Among 12 crystals of space group P3m1, we look for one with a minimum direct gap of 1.76 eV, to within 0.07 eV. Each candidate is calculated in turn with MS2, using GPAW 26.7.0. Before these calculations, the structures had been relaxed with a different method, PBEsol.

Each candidate's mean atomic mass is known in advance. Here they are.

```
candidate  mean atomic mass (u)
Ga6AsP5                   54.01
Zn5CdS6                   52.64
Al3As2P                   43.63
AlGaB2N4                  21.79
AlIn3P4                   61.92
Al3SbAs2                  58.76
Al3AsP2                   36.30
YScAlN3                   33.81
In3AsP2                   80.22
Al2BP3                    26.28
Al5InAs6                  58.27
InAlN2                    42.45
```

Among crystals of space group P3m1, a higher mean atomic mass has mostly gone with a smaller minimum direct gap in earlier results. We use this to decide which candidate to try.

First we calculate AlGaB2N4 and obtain 4.01 eV. We are above the target, so we move to a higher mean atomic mass and take AlIn3P4 (61.92 u). The result is 1.58 eV. The straight line through the two most recent results meets the target at a mean atomic mass near 58.95 u. So Al3SbAs2 is next, at 58.76 u, and it gives 1.33 eV. With Al3SbAs2, the value went the wrong way despite the rule of thumb. Evidently the mean atomic mass is not the only factor, and the search goes on. We are below the target, so we move to a lower mean atomic mass and take Zn5CdS6 (52.64 u). The result is 2.03 eV. Treating the last two results as lying on a straight line, we expect the target near a mean atomic mass of 55.00 u. We take Ga6AsP5, whose mean atomic mass of 54.01 u is closest, and get 1.76 eV. That matches the target of 1.76 eV, so this crystal is the one sought.